Matching a target minimum direct gap within crystals of three elements

Which of 12 crystals of three elements has a minimum direct gap of 1.1 eV, within 0.1 eV? You calculate the minimum direct gap for one candidate at a time with r2SCAN in VASP 6.6.1. The following table shows, for each candidate, the mean nearest-neighbour distance that earlier calculations report.

```
candidate	structure	mean nearest-neighbour distance (Å)
RbAuCl4	P2_1/c	2.4688
AlGa4As5	R3m	2.4533
Li2W2O7	P-1	1.8325
InBO3	R-3c	1.5377
Al3BN4	Pmm2	1.7396
TiSnO3	Imma	2.0677
Al7Sb2As5	R3m	2.4919
In4As3P	I-42m	2.5970
SiGeO4	Cc	1.6323
CaGeO3	cubic perovskite	2.0243
K5LiSe3	P-62m	2.9331
TaNbO5	Pmc2_1	1.8547
```

For crystals of three elements, previous calculations show that mean nearest-neighbour distance and minimum direct gap mostly move in opposite directions. A larger mean nearest-neighbour distance thus points to a smaller minimum direct gap, and we choose accordingly. First you compute CaGeO3 and get 2.7 eV. Too high, so you choose RbAuCl4, whose mean nearest-neighbour distance is larger at 2.4688 Å. The calculation gives 1.7 eV. A linear estimate from the last two results points to a mean nearest-neighbour distance near 2.7355 Å. The closest remaining candidate is In4As3P (2.5970 Å), which yields 0.3 eV. Joining the last two results by a straight line, you expect the target at a mean nearest-neighbour distance of about 2.5237 Å. You pick Al7Sb2As5, at 2.4919 Å, and get 1.1 eV. The value is close enough to 1.1 eV, so this crystal is the answer.